Crystals that contain nitrogen: screening by bulk modulus

Target: a bulk modulus of 37 GPa (within 6 GPa) among 15 crystals that contain nitrogen. Candidates are calculated one at a time with SevenNet-0+D3(BJ) using SevenNet 0.13.0.

The following values of volume per atom come from earlier calculations on the candidates.

| candidate | volume per atom (Å³) |
|---|---|
| SrTaNO2 (P4mm) | 13.4 |
| ZnSnN2 (P2_1/c) | 14.3 |
| AlGa3In2N6 (P31m) | 12.6 |
| GaN (wurtzite) | 11.5 |
| Sc5GaN6 (C2/m) | 10.9 |
| Zr2N2O (I4/mmm) | 18.0 |
| Be2SiSnN4 (Aem2) | 9.5 |
| Sc2InN3 (Immm) | 11.6 |
| AlIn2PN2 (Cm) | 16.9 |
| Hf2Ti2BrN4Cl3 (Pm) | 18.4 |
| Ca2NF (P-3m1) | 15.5 |
| Ti2BrN2Cl (Pmm2) | 17.1 |
| Ca2NCl (P-3m1) | 18.8 |
| ZrSiN2O (Cc) | 15.7 |
| HfTiBr2N2 (P2_1/m) | 19.3 |

Within crystals that contain nitrogen, earlier data link a larger volume per atom with a lower bulk modulus in most cases. This guides the choice, and the rule is not applied beyond crystals that contain nitrogen.

Sc2InN3 comes first and gives 190 GPa.

The result exceeds the target. Next is HfTiBr2N2, whose volume per atom is larger at 19.3 Å³, and it gives 42 GPa.

The value lies within the tolerance, so this crystal is the answer to the search.